This search asks which of 11 crystals of two elements reaches a volume per atom of 30.02 Å³, within 0.70 Å³. The volume per atom is computed for a single candidate at each step, with revPBE+D3(BJ) in GPAW.

For every candidate, the mean atomic mass is already known and listed here.

```
candidate    structure  mean atomic mass (u)
CdTe       zinc blende                 120.0
MoTe2         P6_3/mmc                 117.0
TlCl         CsCl type                 119.9
BN         zinc blende                  12.4
GaF        zinc blende                  44.4
CuI        zinc blende                  95.2
ZnS        zinc blende                  48.7
SnTe         rock salt                 123.2
ZnS           wurtzite                  48.7
BeS        zinc blende                  20.5
CdSe       zinc blende                  95.7
```

Earlier results for crystals of two elements show that those with a higher mean atomic mass mostly have a larger volume per atom. We use this to guide the choice.

The first candidate is CdTe, with a volume per atom of 33.90 Å³. That is too high, so the next candidate should have a lower mean atomic mass: CdSe, with 95.7 u. It gives 28.06 Å³. Too low. We move to MoTe2, whose mean atomic mass is higher at 117.0 u, and get 23.00 Å³. With MoTe2, the result went the wrong way, so the mean atomic mass clearly is not the whole story. We keep searching. Since the result is below the target, we pick a crystal with a higher mean atomic mass, namely TlCl (119.9 u). It gives 30.46 Å³. That lies close enough to 30.02 Å³, so this is the crystal the search was meant to find.